Goal: among 10 crystals of space group P3m1, find one whose volume per atom is 11.54 Å³ within 0.60 Å³. Calculations use r2SCAN in the unnamed plane-wave code, one crystal at a time. We already have the mean atomic mass for each crystal, listed below.

| candidate | mean atomic mass (u) |
|---|---|
| AlGaBi2 | 128.7 |
| Si5PbC6 | 35.0 |
| Mg2Cd2TeS3 | 62.2 |
| TiSiSn2O8 | 36.8 |
| Ga2CO | 41.9 |
| Al4GaIn7N12 | 47.9 |
| Zn2TeS | 72.6 |
| Y3ScAl4In4N12 | 43.6 |
| Ge11Sn | 76.5 |
| Ta2NbVN4 | 70.2 |

Earlier results for crystals of space group P3m1 show that a higher mean atomic mass mostly goes with a larger volume per atom. This guides the choice.

The first candidate is Ta2NbVN4. Its volume per atom comes out as 12.39 Å³.

Above target. Al4GaIn7N12 has a lower mean atomic mass, 47.9 u, and gives 13.43 Å³.

Al4GaIn7N12 goes the wrong way, against the rule of thumb. The mean atomic mass alone does not decide the result. Since the result is too high, the next candidate has a lower mean atomic mass: Ga2CO, at 41.9 u, giving 12.32 Å³.

A line through the last two points suggests a mean atomic mass of roughly 37.7 u. Among those left, TiSiSn2O8 is closest at 36.8 u and gives 24.22 Å³.

The result for TiSiSn2O8 moved away from the target, against the rule of thumb. So the mean atomic mass is not all that counts. We continue. Since the result is too high, the next candidate has a lower mean atomic mass: Si5PbC6, at 35.0 u, giving 11.51 Å³.

That matches 11.54 Å³. The search ends after five runs.